Which pressure gives SiGe2SnO8 (Imm2) a lattice parameter a of 6.1845 Å, within 0.0040 Å? Calculations with rigid-ion Morse, carried out in LAMMPS, settle this. The accessible settings are limited to 0, 4, 8 and 12 GPa.

At 0 GPa, the first calculation gives 6.2127 Å. So far the value is too high. The relevant fact is that pressure usually shortens the lattice parameters. Accordingly, 4 GPa is tried next. Its result is 6.1841 Å. With this value the target is reached within the tolerance. The search is complete. By interpolating between the runs, a value of precisely 6.1845 Å is expected near 3.94 GPa.